### Determination of the share of Se replaced by Te at which Sn3Se4S2 (single layer) attains a specified formation energy

For Sn3Se4S2 (single layer), the share of Se replaced by Te is to be found at which the formation energy equals -0.146 eV/atom within 0.010 eV/atom. Runs are made with PET-OMat-S in UPET 0.3.1. Runs are limited to the following settings: 0, 25, 50, 75 and 100 %.

At 0 %, a value of -0.352 eV/atom is obtained. At the outermost setting used in the first run, the value came out too low, which leaves only the settings on one side. Of these, 25 % is taken next and gives -0.293 eV/atom. The result moved toward the target without reaching it. Continuing to 50 % gives -0.257 eV/atom. Since the target was approached but not reached, the search is continued to 75 %, where -0.203 eV/atom is obtained. The direction is correct, but a larger step is needed. At 100 %, a value of -0.150 eV/atom is found. The result agrees with the target, -0.146 eV/atom, to within the tolerance. The search is therefore stopped.